### Search for the strain along [0001] under uniaxial stress at which ZnTe (P6_3mc) reaches a target mean nearest-neighbour distance

At which strain along [0001] under uniaxial stress does the mean nearest-neighbour distance of ZnTe (P6_3mc) reach 2.6472 Å, within 0.0005 Å? Calculations with PET-MAD-S 1.6 in UPET answer this. No settings other than -1, -0.5, 0, +0.5 and +1 % are available for runs.

The first run, at 0 %, gives 2.6433 Å.
The value so far is too low. Since stretching a crystal usually moves its atoms apart, the next run uses +0.5 %, which gives 2.6470 Å.
This is within the tolerance. The search is complete after two runs.